The question is at which strain along [100] under uniaxial stress the volume per atom of MnFe3 (C2/m) reaches 9.758 Å³, within 0.006 Å³. I answered it with LDA calculations in CP2K. The set of possible settings is fixed: -0.75, 0, +0.75 and +1.5 %.

Starting at −0.75 %, the result is 9.721 Å³. So far the value is too low. The next setting follows from the fact that stretching a crystal usually gives it more volume, which points to +0.75 %. Its result is 9.804 Å³.

A linear estimate from the last two points puts the target near −0.08 %. The closest setting that can be run is 0 %, and it gives 9.762 Å³. That meets the target within the tolerance, and the search ends there.